**Target elastic constant C44 in crystals that contain scandium**

Target: an elastic constant C44 of 64.97 GPa, within 2.00 GPa. Candidates: 9 crystals that contain scandium. Method: PET-OMat-S in UPET 0.3.1, one candidate at a time.

Earlier calculations give the mean nearest-neighbour distance of every candidate. The values are listed below.

| candidate | structure | mean nearest-neighbour distance (Å) |
|---|---|---|
| ScZrMnCo | P4mm | 2.734 |
| ScN | zinc blende | 2.120 |
| YSc2GaN4 | I4/mmm | 2.196 |
| Sc2BiP | P6_3/mmc | 2.736 |
| ScNi2RuO6 | R3 | 1.994 |
| Sc2Co3Ru3C2 | P-4m2 | 2.123 |
| ScTaFeCo | P4mm | 2.640 |
| Sc2AlGaN4 | R3m | 2.158 |
| ScTaV4 | F-43m | 2.704 |

In earlier results for crystals that contain scandium, the mean nearest-neighbour distance and the elastic constant C44 mostly move in opposite directions. A larger mean nearest-neighbour distance points to a lower elastic constant C44. This guides the search. The search begins with Sc2Co3Ru3C2, which gives 92.75 GPa. Above the target, so we move to a larger mean nearest-neighbour distance. YSc2GaN4 has 2.196 Å and gives 112.70 GPa. The result for YSc2GaN4 moved away from the target, against the rule of thumb. So mean nearest-neighbour distance is not all that counts. The search goes on. To bring the result down, the search picks a crystal with a larger mean nearest-neighbour distance: ScTaFeCo (2.640 Å). It gives 65.45 GPa. This crystal is the match. The search took three runs.